The aim was to find the strain along [001] under uniaxial stress at which Pb2TeSe (P4mm) attained a band gap of 0.587 eV within 0.009 eV. Calculations were performed with r2SCAN in VASP. Only the settings -1, -0.5, 0, +0.5 and +1 % were available for the calculations.

A first calculation was performed at +1 % and yielded 0.760 eV.

With the first result too high at an end of the available range, all remaining candidates lay on a single side. +0.5 % was tried next and gave 0.716 eV.

A straight line through the last two runs reached the target at about −0.97 %. The nearest available setting, −1 %, gave 0.585 eV.

With this value within the tolerance, the search ended.

The runs described above were made in the order shown below.

\begin{tabular}{lr}
\hline
strain (\%) & band gap (eV) \\
\hline
1 & 0.760 \\
0.5 & 0.716 \\
-1 & 0.585 \\
\hline
\end{tabular}